The question for this entry: which of 13 crystals of three elements has a formation energy of -0.76 eV/atom, within 0.10 eV/atom? We calculate the formation energy with PBEsol in SIESTA 5.4.2, one candidate at a time.

For each candidate, the volume per atom is known from earlier calculations and is given in the following table.

```
candidate,structure,volume per atom (Å³)
Na3TlTe3,Pm-3m,34.33
InAgAu2,Amm2,17.83
Re3MoO12,Im-3m,13.33
SiGeSn2,Pmm2,28.10
SnPb3C2,C222_1,24.61
ScSbO4,Cmmm,12.11
Si3Pb3N8,Pm,13.83
PdPtW6,P4/mmm,15.39
CrWN2,P3m1,9.02
Zn3PbS4,Pm-3m,18.81
Be3PbO4,P-62c,10.39
B2PN,P-4m2,8.69
InNiSn,half-Heusler,19.46
```

For crystals of three elements, earlier results show a formation energy that is mostly higher where the volume per atom is larger. We let this guide which candidate to try. The first candidate is InNiSn. Its formation energy comes out as -0.16 eV/atom. The result is above the target. We move to a smaller volume per atom and pick PdPtW6 (15.39 Å³), which gives 0.07 eV/atom. The value for PdPtW6 moved the wrong way, which shows that the volume per atom is not the whole story. We keep going. To bring the value down we choose a smaller volume per atom: CrWN2 has 9.02 Å³ and gives -0.77 eV/atom. The result lies within the tolerance, so this crystal is the one we wanted.